## Matching a target minimum direct gap in AlN (wurtzite) through the strain along [11-20] under uniaxial stress

Which strain along [11-20] under uniaxial stress brings the minimum direct gap of AlN (wurtzite) to 5.89 eV, give or take 0.01 eV? The calculations below, done with B3PW91 in PySCF 2.15.1, settle it. Structures came from an earlier relaxation with PBEsol. Keep in mind that calculations could only be done for 0, +1, +2 and +3 %.

First try: 0 %, which gives 6.06 eV.

With the first run at the end of the range already too high, the search could only move one way. Running +1 % gave 5.98 eV.

Based on a straight line through the previous two runs, about +2.1 % should do it. Running at +2 %, the nearest option, gives 5.89 eV.

Close enough: the result is within tolerance, and three runs were needed in total.